### Finding a crystal with a given electron affinity among films that contain gallium

We had 11 films that contain gallium and wanted one with an electron affinity of 4.031 eV, give or take 0.040 eV. Each candidate took its own PBEsol calculation in the unnamed code, one after the other. From earlier calculations we already had the band gap of each candidate, listed below.

| candidate | crystal structure | film | band gap (eV) |
|---|---|---|---|
| Al3Ga2Sb5(100) | C2 | 14.6 Å | 0.382 |
| AlGaInAs3(10-10) | P6_3mc | 7.1 Å | 0.885 |
| Li3AlGa2Se3S3(010) | Cm | 16.5 Å | 1.047 |
| Al2GaIn2As5(11-20) | R3m | 4.1 Å | 1.641 |
| Ga2In3As2P3(11-20) | R3m | 6.1 Å | 0.399 |
| Ga2In2BiP3(010) | Cm | 8.2 Å | 0.935 |
| Ga5As3P2(11-20) | R3m | 5.9 Å | 0.210 |
| AlGa4InAs2P4(010) | Cm | 17.8 Å | 0.733 |
| AlGaIn2P4(010) | Cm | 8.0 Å | 1.270 |
| Al4GaSbAs4(11-20) | R3m | 8.2 Å | 0.845 |
| GaInBiAs(11-20) | R3m | 4.4 Å | 1.028 |

For films that contain gallium, earlier results suggested that when the band gap was larger, the electron affinity was mostly smaller. That steered the choice. The first candidate was Ga2In2BiP3(010), and its electron affinity came out as 3.844 eV. With the result below the target, we chose AlGa4InAs2P4(010), which had a smaller band gap at 0.733 eV, and got 4.448 eV. A straight line through the last two results put the target at a band gap of about 0.872 eV. Of the crystals left, AlGaInAs3(10-10) came nearest, with 0.885 eV, and it gave 4.041 eV. That matched 4.031 eV, which made this the crystal we had been after.